The question is which biaxial strain in the (001) plane gives BaTiO3 (P4mm) a band gap of 1.75 eV, within a tolerance of 0.01 eV. Each step is a calculation with PBE, carried out in VASP 6.6.1. Runs are available at -1, 0, +1 and +2 % and at no other settings.

To begin with, a run at 0 % gives 1.78 eV. This result is above the target, and one run alone cannot show which way the setting should move, so the next run is made at +1 %, giving 1.75 eV. That falls inside the tolerance, which brings the search to a close.